Goal: a density of 3.0 g/cm³ for AlP (zinc blende), within 0.1 g/cm³, by varying the share of P replaced by As. All runs use MACE-MPA-0 in MACE 0.3.16. Only the settings 0, 25, 50, 75 and 100 % are available for runs.

A first run at 75 % yields 3.3 g/cm³. This is too high, and one run does not show which way to go, so a second run is made at 50 %. It gives 3.0 g/cm³. This meets the target 3.0 g/cm³ within the tolerance. The search ends here, after two runs.